Using GPAW with rSCAN, I looked for the biaxial strain in the (0001) plane at which the minimum direct gap of Li3Sb (P6_3/mmc) came to 2.259 eV, allowing a deviation of 0.003 eV. Only the settings 0, +1.2, +2.4 and +3.6 % were available for runs, so I could not check anything in between.

At 0 %, the first result was 2.265 eV.

The result from the first run, made at an end setting, was too high. Because no setting existed past that end, the search could only continue in one direction, and +1.2 % gave 2.251 eV.

I stopped once it was clear that no setting would work. 0 % and +1.2 % are neighbours, and their results enclosed 2.259 eV, but neither came within the tolerance. A straight line through the two results crosses the target at about +0.5 %. The closest actual result was 2.265 eV, for 0 %.